The question considered here is at which pressure the volume per atom of LiMgAs (half-Heusler) reaches 17.1 Å³, to within 0.2 Å³. It is answered by calculations with PET-OMat-S in UPET 0.3.1. Calculations can be performed only at the following settings: 0, 5, 10 and 20 GPa.

Starting at 0 GPa, one obtains 19.9 Å³. The value obtained so far is too high. Since pressure lowers the volume per atom, the next run is made at 5 GPa, which gives 18.2 Å³. Drawing a straight line through the two most recent results, one expects the target at roughly 8.2 GPa. At 10 GPa, the nearest setting to this, the value is 17.0 Å³. The result is thus close enough to the target, and the search is complete after three runs.